At which biaxial strain in the (0001) plane does the volume per atom of K2Zn2CO (P-6m2) reach 18.84 Å³, within 0.04 Å³? This is determined by calculations with AM05 in VASP 6.6.1. No settings other than -1, 0, +1 and +2 % can be run.

Starting at 0 %, a value of 18.61 Å³ is found.

Result so far: too low. It is known that stretching a crystal usually gives it more volume. Accordingly, +2 % was run next and gave 19.12 Å³.

A straight line through the last two runs reaches the target at about +0.9 %. The nearest available setting, +1 %, gives 18.86 Å³.

The result lies within the tolerance of the target, so the search was ended after three runs.